Calculations with PET-OMat-S+D3(BJ) in UPET are used to find the biaxial strain in the (001) plane at which the mean nearest-neighbour distance of BN (zinc blende) equals 1.580 Å within 0.002 Å. The choice is limited to -1.5, 0, +1.5 and +3 %, since calculations are possible at these settings and at no others.

First, 0 %: the run gives 1.561 Å.

It is known that stretching a crystal usually moves its atoms apart. Because the current value is too low, the next run used +1.5 % and obtained 1.573 Å.

A linear estimate puts the target at roughly +2.4 %, so the next run is at +3 %, the closest setting. It gives 1.585 Å.

No available setting meets the tolerance. The target of 1.580 Å falls between the results of the adjacent settings +1.5 % and +3 %, with +3 % the closer at 1.585 Å. By linear interpolation the target would be reached at about +2.4 %.